A crystal with a chosen density among crystals of space group P3m1 that contain nitrogen

There are 11 crystals of space group P3m1 that contain nitrogen to choose from. We want one with a density of 4.45 g/cm³, give or take 0.30 g/cm³. We calculate one candidate at a time with PET-OMAD-S in UPET 0.3.1.

For each candidate, the mean atomic mass is known in advance. The values are listed here.

```
candidate  mean atomic mass (u)
TiTaW2N4                  81.57
W5MoN6                    91.60
ZnSiN2                    30.37
WMo7N8                    60.47
YSc2Al3N6                 28.65
B4AsN3                    20.02
AlGa3PN3                  38.64
AlIn5N6                   57.09
TaNbVN3                   61.14
ZrPbBiN                  130.35
B3As2N                    32.71
```

The choice was guided by earlier results for crystals of space group P3m1 that contain nitrogen. In that group, those with a higher mean atomic mass mostly have a higher density.

We start with AlGa3PN3. The result is 4.87 g/cm³. This is too high. So we pick a crystal with a lower mean atomic mass: B3As2N, with 32.71 u. It gives 4.90 g/cm³. With B3As2N, we got further from the target. This does not fit the rule of thumb. The mean atomic mass is only part of the story. The search continues. Since the result is too high, we look for a lower mean atomic mass. ZnSiN2 has 30.37 u. Its result is 4.82 g/cm³. That value is too high. We move to a lower mean atomic mass and take YSc2Al3N6, whose mean atomic mass is 28.65 u. The result is 4.66 g/cm³. That matches the target of 4.45 g/cm³ within the tolerance. The search ends with this crystal.